The question was which of 10 crystals of space group C2/m had a maximum atomic spin moment of 2.7 μB, within 0.1 μB. We calculated the maximum atomic spin moment one candidate at a time, with PBEsol in GPAW 26.7.0. Earlier calculations had already given us the volume per atom of all the candidates. They are listed here.

| candidate | volume per atom (Å³) |
|---|---|
| MnBiS2Cl | 21.565 |
| Fe4Ni | 11.113 |
| CuSnO3 | 12.248 |
| Mn2CoIr | 11.350 |
| Ta2MnSnO8 | 14.365 |
| Na4AlGaNi2F14 | 12.105 |
| FeCoPt | 12.585 |
| MnZnSe2 | 18.626 |
| V3Te4 | 21.016 |
| LiFeAgTe2 | 25.142 |

Earlier work on crystals of space group C2/m had shown that a larger volume per atom mostly meant a larger maximum atomic spin moment, so we chose accordingly.

The first candidate was V3Te4, and its maximum atomic spin moment came out as 1.6 μB. With the result below the target, we chose LiFeAgTe2, which had a larger volume per atom at 25.142 Å³, and got 2.8 μB. That result met the target, and we were done after two runs.